A formation energy of -0.54 eV/atom, to within 0.08 eV/atom, is the aim of a search among 14 crystals that contain silicon. Candidates are calculated one at a time with PBEsol in VASP.

Earlier calculations give the following values of the volume per atom for the candidates.

| candidate | structure | volume per atom (Å³) |
|---|---|---|
| SrMgSi | P4/nmm | 25.186 |
| NbSi2 | P6/mmm | 14.436 |
| Li2HgSiTe4 | I-42m | 29.715 |
| Zn4Si3SnP8 | C2 | 19.587 |
| Si3Sn2Pb3 | R3m | 27.641 |
| ZrCu2SiO6 | R3 | 9.925 |
| CoNi4Si5 | Cmmm | 10.857 |
| ZrTi2VSi2Ge2 | Pmm2 | 15.257 |
| TiTaSi2 | Pmc2_1 | 14.738 |
| ZrNi3Si3Ge | Pm | 13.896 |
| SrHfRu4Si4 | C2/m | 16.149 |
| Au2HgSiTe3S | Cm | 27.517 |
| SnSiO3 | R-3 | 13.471 |
| CdSiAs2 | Aem2 | 23.997 |

The choice is guided by earlier results for crystals that contain silicon, in which those with a larger volume per atom mostly have a higher formation energy. The search starts with SnSiO3, giving -2.27 eV/atom. The value lies below the target. The next candidate, Si3Sn2Pb3, has a larger volume per atom (27.641 Å³) and yields 0.26 eV/atom. A straight line through the last two results places the target at a volume per atom of about 23.160 Å³. Of the remaining candidates, CdSiAs2 comes nearest (23.997 Å³) and gives -0.05 eV/atom. The last two results, joined by a straight line, suggest a volume per atom of about 18.237 Å³. Among those left, Zn4Si3SnP8 (19.587 Å³) is closest, and it gives -0.27 eV/atom. Linear estimation from the last two results gives a volume per atom of about 14.175 Å³. The nearest remaining candidate, NbSi2 (14.436 Å³), is calculated and gives -0.19 eV/atom. Against the rule of thumb, the result for NbSi2 lies further from the target, so other factors besides the volume per atom must play a role. The search continues. As the value is too high, ZrNi3Si3Ge is calculated next, its volume per atom being smaller at 13.896 Å³. The result is -0.50 eV/atom. With this result, the search is concluded. This crystal meets the target.